The aim is to determine the pressure at which the volume per atom of MgCdS2 (R-3m) reaches 18.713 Å³ to within 0.100 Å³. The question is addressed through calculations with r2SCAN+D3(BJ) in VASP 6.6.1. Runs were possible at 0, 4, 8 and 12 GPa only, and the discussion below is confined to these settings.

The first calculation, at 4 GPa, gives 17.870 Å³. At 0 GPa, the calculation gives 18.651 Å³. This setting was selected because the preceding value was too low and because pressure lowers the volume per atom. This is sufficiently close to the target value of 18.713 Å³, and the search ends here.